Finding a target minimum direct gap among crystals of space group R3m

The aim was to find which of 12 crystals of space group R3m had a minimum direct gap of 1.165 eV, within 0.100 eV. The minimum direct gap was calculated for one candidate at a time with r2SCAN+rVV10 in VASP. The structures used here had first been relaxed with PBEsol.

Each candidate's mean atomic mass was known beforehand, as listed here.

```
candidate    mean atomic mass (u)
HfSi3C4                      38.8
InBN2                        38.4
Ca3SbPO8                     30.8
SnPbTeS                     121.4
Zn3GaInO6                    43.3
YInTeSe                     102.6
GeSn3Te4                    117.4
Y2Sc2GaN5                    40.7
Cs2TeBr3Cl3                  82.2
ZnBeS2                       34.6
MgGeN2                       31.2
AlBAs2                       46.9
```

Earlier results for crystals of space group R3m showed that those with a higher mean atomic mass mostly had a smaller minimum direct gap. This guided the choice of candidates.

1. First, AlBAs2 was calculated, giving 0.817 eV.
2. To raise the value, a lower mean atomic mass was needed. InBN2, with a mean atomic mass of 38.4 u, came next and gave 1.121 eV.

After two runs, InBN2 gave 1.121 eV, which met the target.